At which biaxial strain in the (0001) plane does Pd4SiGe (P-6) reach a mean nearest-neighbour distance of 2.498 Å, within 0.002 Å? We answer that by running r2SCAN calculations in VASP. We can only run it at -2.25, -1.5, -0.75 and 0 %, so those are the settings to pick from.

The first run, at -2.25 %, gives 2.462 Å. So far the result is too low. The physics helps here: stretching a crystal usually moves its atoms apart. Following that, we pick -1.5 %, which comes out at 2.476 Å.

A straight line through the last two runs hits the target at about -0.32 %. The nearest setting we can use is 0 %, which gives 2.497 Å. That's within the tolerance of the target, so we can stop here.